We have 10 crystals of three elements. We want one with a minimum direct gap of 3.434 eV, give or take 0.100 eV. Each candidate is calculated separately with PBEsol+SOC in GPAW. Before these calculations, the crystal structures had been relaxed. The method for that was PBE. Each candidate comes with a known mean atomic mass. The table shows these values.

| candidate | mean atomic mass (u) |
|---|---|
| ScGaN2 (P3m1) | 35.67 |
| InBN2 (P3m1) | 38.41 |
| Al4As3P (Amm2) | 45.46 |
| HfSiC2 (P3m1) | 57.65 |
| GaAlN2 (P3m1) | 31.18 |
| ScBN2 (P3m1) | 20.95 |
| Sc3InN4 (Cmmm) | 38.21 |
| GaInN2 (P3m1) | 53.14 |
| KAlF4 (I-4m2) | 23.68 |
| LaAlO3 (cubic perovskite) | 42.78 |

Earlier results give us a hint for crystals of three elements. Those with a higher mean atomic mass mostly have a smaller minimum direct gap. We let this guide the choice. We start with HfSiC2. The result is 1.122 eV. Below target. We go to LaAlO3, with its lower mean atomic mass of 42.78 u, and get 3.435 eV. This meets 3.434 eV within the tolerance. So the search has found its crystal.